**The biaxial strain in the (001) plane at which YNiSb (half-Heusler) reaches a target mean nearest-neighbour distance**

At which biaxial strain in the (001) plane does YNiSb (half-Heusler) have a mean nearest-neighbour distance of 2.747 Å, within 0.002 Å? We answer this question with SCAN calculations in GPAW. We can only run the calculations at -1.6, -0.8, 0, +0.8 and +1.6 %.

We start at -1.6 % and obtain 2.700 Å. So far the result is too low. We know that stretching a crystal usually moves its atoms apart. This points to -0.8 %, which yields 2.711 Å.

Drawing a straight line through the last two results, we place the target at about +1.82 %. At +1.6 %, the nearest setting we can use, the result is 2.746 Å. The result falls within the tolerance, so no further run is needed.